## Finding the pressure that gives CdPbTe2 (I4/mcm) a set minimum direct gap

At which pressure does the minimum direct gap of CdPbTe2 (I4/mcm) reach 0.62 eV, within 0.01 eV? r2SCAN calculations in GPAW answer this. Calculations are limited to the settings 0, 1.5, 3 and 4.5 GPa.

The run at 3 GPa comes first and returns 0.54 eV. The result is below the target, and the direction to move is not yet known. A run at 4.5 GPa gives 0.49 eV. The linear estimate from the last two runs is about 0.6 GPa, so the next run is at 0 GPa, the closest available setting: 0.62 eV. The result is close enough to 0.62 eV, and the search ends here.